### Searching crystals that contain oxygen for a wanted mean nearest-neighbour distance

Question: which of these 8 crystals that contain oxygen reaches a mean nearest-neighbour distance of 2.1067 Å, within 0.0060 Å? We answer it with r2SCAN in the unnamed plane-wave code, one candidate per run. We already know the mean atomic mass of all candidates. The table gives it.

| candidate | mean atomic mass (u) |
|---|---|
| AgNbO3 (Fd-3m) | 49.8 |
| LiInO (C2/m) | 45.9 |
| BiSbO4 (P-4m2) | 65.8 |
| Mg2ZnCuO4 (Pm) | 30.2 |
| La4ZrHf3O14 (R-3m) | 63.9 |
| YGaO3 (R32) | 41.3 |
| NaLaPb2O6 (P4/mmm) | 67.2 |
| KHf2FeO6 (Amm2) | 54.8 |

For crystals that contain oxygen, earlier results show that a higher mean atomic mass mostly goes with a larger mean nearest-neighbour distance. We use this to pick the next candidate.

1. First we calculate Mg2ZnCuO4. Its mean nearest-neighbour distance is 1.9393 Å.
2. The value is below the target. So the next crystal should have a higher mean atomic mass. AgNbO3 has 49.8 u, and it gives 2.1073 Å.

This value is close enough to 2.1067 Å. We have found our crystal.